At which biaxial strain in the (001) plane does the density of CoMo2S4 (C2/m) reach 6.14 g/cm³, within 0.01 g/cm³? PBEsol calculations in VASP 6.6.1 answer this. The set of possible settings consists of 0, +0.5, +1 and +1.5 % and nothing in between.

At 0 %, the first calculation yields 6.17 g/cm³.

We know that stretching a crystal usually lowers its density. With the current value too high, this points to +1 %, which yields 6.10 g/cm³.

A straight line through the last two runs reaches the target at about +0.43 %. The nearest available setting, +0.5 %, gives 6.14 g/cm³.

With this run the target 6.14 g/cm³ is met within the tolerance. The search is complete after three runs.